Using r2SCAN in the unnamed plane-wave code, we searched for the thickness of a film with (001) faces at which the net spin moment per atom of Fe (bcc) equalled 2.946 μB within 0.009 μB. The structures used here had first been relaxed with a different method, PBE. The available settings were 4.3, 5.7, 7.1 and 8.5 Å, and no calculations were made between or beyond them.

Starting at 4.3 Å, we found 3.018 μB. With the first run at the end of the available range and its result too high, every remaining candidate lay on one side. We took 5.7 Å next and obtained 2.950 μB. This fell within the tolerance, so the search was complete after two runs.